Using VASP with PBE, we search for the biaxial strain in the (001) plane at which ZrHfSi2 (P2_1/m) has a mean nearest-neighbour distance of 2.6000 Å, to within 0.0010 Å. Runs can be done at -0.5, 0, +0.5 and +1 %, but not at any setting in between or beyond.

Our starting point is +0.5 %, which gives 2.6068 Å. So far the value is too high. Since stretching a crystal usually moves its atoms apart, the next setting to try is −0.5 %, which gives 2.5927 Å. Drawing a straight line through the last two points puts the target near +0.02 %, so we run at 0 %, the closest setting available, and get 2.5998 Å. That meets the target of 2.6000 Å. The search is complete after three runs.

The table below lists every run described above, in the order in which they were made.

```
strain (%),mean nearest-neighbour distance (Å)
0.5,2.6068
-0.5,2.5927
0,2.5998
```